### Lattice parameter a of W3MoSe3S5 (Pm) as a function of pressure

The aim is to find the pressure at which the lattice parameter a of W3MoSe3S5 (Pm) reaches 5.48 Å, within 0.01 Å. This is determined from rev-vdW-DF2 calculations in VASP 6.6.1. The available settings are limited to 0, 2, 4, 6 and 8 GPa.

A first run at 8 GPa yields 5.45 Å.
The next run uses 4 GPa and gives 5.51 Å. It was chosen because the value so far is too low and pressure usually shortens the lattice parameters.
A linear estimate based on the last two runs gives roughly 6.0 GPa. The next run uses 6 GPa, nearest to that, and yields 5.48 Å.
This is within the tolerance, and the search ends here.